### Finding the share of Hf replaced by Zr that gives BaSrHf2O6 (Cmcm) a set maximum zone-centre vibration frequency

Task: find the share of Hf replaced by Zr at which the maximum zone-centre vibration frequency of BaSrHf2O6 (Cmcm) reaches 782.7 cm⁻¹ within 1.0 cm⁻¹, using MACE-MPA-0+D3(BJ) calculations in MACE. The search is restricted to the settings 0, 25, 75 and 100 %.

Start at 75 %, which gives 768.5 cm⁻¹.

Too low, but which way to go is not yet known. At 25 %: 782.3 cm⁻¹.

This lies within the tolerance. Done after two runs.